# Target band gap: a search through crystals of four elements

Aim of this series: pick out, from 12 crystals of four elements, a crystal with a band gap of 2.833 eV within 0.060 eV, calculating one candidate at a time with PBE in CP2K.

Known from previous calculations, the formation energy of the candidates was as follows.

```
candidate          formation energy (eV/atom)
SrHfMoO6 (F-43m)                        -2.72
GeSnPbC (R3m)                            0.76
Hf2TiGeO8 (P-42m)                       -2.92
NbAlW3N5 (P3m1)                         -0.44
K2WBr5Cl (I4mm)                         -1.14
TiSiSN2 (Cm)                            -1.08
NbVAg2O6 (R3)                           -1.68
Al2GaInP4 (Pm)                          -0.50
Si3Ge3PbC (R3m)                          0.42
Y2Tl2S3O (Pm)                           -1.76
Hf2Sn2SeS7 (P1)                         -0.81
Zr2HfTiSi4 (Pm)                         -0.87
```

Guide for the choice: in earlier results for crystals of four elements, those with a higher formation energy mostly had a smaller band gap. Run 1 was on TiSiSN2. The band gap came to 1.252 eV. Since the value was too low, the next candidate needed a lower formation energy. Hf2TiGeO8, at -2.92 eV/atom, was run and gave 2.822 eV. The value fell within the tolerance, so the search ended with this crystal.